## Selection from elemental crystals on the basis of product of resistivity and mean free path

Which of 9 elemental crystals has a product of resistivity and mean free path of 7.500 ×10⁻¹⁶ Ω m², within 0.200 ×10⁻¹⁶ Ω m²? Candidates are calculated one by one, using r2SCAN in VASP. All structures were first relaxed at the PBE level.

Earlier calculations give the following values of Fermi velocity for the candidates.

| candidate | mean Fermi velocity (×10⁵ m/s) |
|---|---|
| Au (bcc) | 14.41 |
| Ni (fcc) | 3.34 |
| Ag (fcc) | 14.54 |
| Ru (fcc) | 6.92 |
| Li (bcc) | 9.17 |
| Mo (bcc) | 8.24 |
| Pd (fcc) | 2.85 |
| Rb (bcc) | 8.15 |
| Ir (fcc) | 7.92 |

The selection draws on earlier results for elemental crystals, in which a higher Fermi velocity has mostly been accompanied by a larger product of resistivity and mean free path.

1. The first calculation, for Ir, yields 3.755 ×10⁻¹⁶ Ω m².
2. This is below the target, so a crystal with a higher Fermi velocity was chosen next: Li, whose Fermi velocity is 9.17 ×10⁵ m/s. It gives 9.386 ×10⁻¹⁶ Ω m².
3. The last two results, joined by a straight line, point to a Fermi velocity of about 8.75 ×10⁵ m/s. Mo, with 8.24 ×10⁵ m/s, is the closest remaining candidate and gives 6.300 ×10⁻¹⁶ Ω m².

Search closed after three runs. On the results to date and the rule used to guide the search, the required crystal should have a Fermi velocity between 8.24 ×10⁵ m/s and 9.17 ×10⁵ m/s. None of the candidates not yet tried falls within that range. The nearest result was that of Mo, at 6.300 ×10⁻¹⁶ Ω m².